## TeSeO4 (Ima2): setting minimum direct gap by biaxial strain in the (100) plane

TeSeO4 (Ima2): the biaxial strain in the (100) plane that gives a minimum direct gap of 3.394 eV within 0.010 eV is sought. Each run uses r2SCAN in VASP 6.6.1. We can compute at -4.5, -3, -1.5 and 0 %, and at no setting in between.

Starting at 0 %: 3.467 eV. Run one sat at the edge of the available settings and came out too high. With one side left to search, -3 % is next. Result: 3.309 eV. A straight line through the last two runs reaches the target near -1.4 %. Nearest available setting -1.5 % gives 3.392 eV. The target is met within tolerance after three runs. No further runs.